### Setting the lattice parameter b of HfTi2Pb3O9 (Cmmm) by adjustment of the pressure

At what pressure does the lattice parameter b of HfTi2Pb3O9 (Cmmm) come to 16.930 Å, within a tolerance of 0.010 Å? This is settled by calculations at the MACE-MPA-0+D3(BJ) level in MACE 0.3.16. Calculations are, however, available only at 0, 2, 4, 6 and 8 GPa, so the answer must be drawn from these settings alone.

We begin at 6 GPa, which gives 16.805 Å.

Because pressure usually shortens the lattice parameters, a value that is too low indicates which side of the range to explore. The next run, at 2 GPa, yields 16.930 Å.

This falls within the tolerance, and the search concludes after two runs.